## Screening crystals of space group P-6m2 for a chosen mean nearest-neighbour distance

Target: a mean nearest-neighbour distance of 2.206 Å, with a tolerance of 0.050 Å, from a pool of 8 crystals of space group P-6m2. We calculate candidates one by one with r2SCAN in GPAW. For all candidates the mean atomic mass is known in advance:

| candidate | mean atomic mass (u) |
|---|---|
| TaNb4N5 | 62 |
| Ni4PtGe | 84 |
| KZnCO3F | 26 |
| NaZnCO3F | 24 |
| RbZnCO3F | 33 |
| Cs2HfPCl | 102 |
| Ta2NbWC4 | 86 |
| Zr2Ti3Nb | 70 |

In earlier results for crystals of space group P-6m2, the mean nearest-neighbour distance was mostly larger where the mean atomic mass was higher. This tells us which candidate to try next.

Starting with KZnCO3F, we get 1.676 Å.

Since that is too low, we choose TaNb4N5, with a higher mean atomic mass of 62 u, and obtain 2.225 Å.

This is the crystal we were after, found after two runs.